For Ca (fcc), the share of Ca replaced by Sr giving an entropy at 298 K of 43.34 J/(K·mol of atoms) within 0.60 J/(K·mol of atoms) is located with PET-OMAD-S calculations in UPET 0.3.1. Only 0, 25, 50, 75 and 100 % are supported as settings for new runs.

A first run is made at 100 %, giving 53.64 J/(K·mol of atoms). The opening run at the outermost setting gave too high a value. The search was accordingly continued on the only side left, with 75 %, for which 50.62 J/(K·mol of atoms) was obtained.

Linear estimation from the last two runs gives about 15 %. The run is made at 25 %, the closest available, with the result 44.73 J/(K·mol of atoms). Since the target has not yet been reached in this direction, 0 % is taken next, with the result 41.71 J/(K·mol of atoms). The target of 43.34 J/(K·mol of atoms) is bracketed by the adjacent settings 0 % and 25 %, neither of which is close enough. The best available result is therefore 44.73 J/(K·mol of atoms), from 25 %. A straight line between the two results reaches 43.34 J/(K·mol of atoms) at approximately 13 %.

For reference, the runs are tabulated below in the order of execution.

| share replaced (%) | entropy at 298 K (J/(K·mol of atoms)) |
|---|---|
| 100 | 53.64 |
| 75 | 50.62 |
| 25 | 44.73 |
| 0 | 41.71 |